At which biaxial strain in the (001) plane does the density of Ta2Nb2CN3 (I4/mmm) hit 12.08 g/cm³, within 0.04 g/cm³? We find out by running PBEsol calculations in GPAW. We can run the calculations at -1.5, 0, +1.5 and +3 % and at no other settings.

We start at 0 % and get 11.78 g/cm³. So far the result is too low. We know that stretching a crystal usually lowers its density, so that points to -1.5 % as the next setting. It gives 12.08 g/cm³. This one is within tolerance. -1.5 % gives 12.08 g/cm³ against a target of 12.08 g/cm³, found in two runs.